**Tuning the surface energy of Ga2GeTe (I-42d) by thickness of a film with (110) faces**

We run the unnamed code with r2SCAN at several values of the thickness of a film with (110) faces until the surface energy of Ga2GeTe (I-42d) lies within 0.006 J/m² of 0.496 J/m². The setup permits runs at 4.2, 8.4, 12.6 and 16.8 Å. No intermediate or further settings enter the calculation.

The first run, at 16.8 Å, gives 0.613 J/m². With the first setting at the edge of the range and its value too high, the search has only one direction to go. It proceeds to 12.6 Å, which gives 0.606 J/m².

The last step goes the right way but not far enough, so we continue to 4.2 Å. It gives 0.493 J/m². This lies within the tolerance, and the search ends after three runs.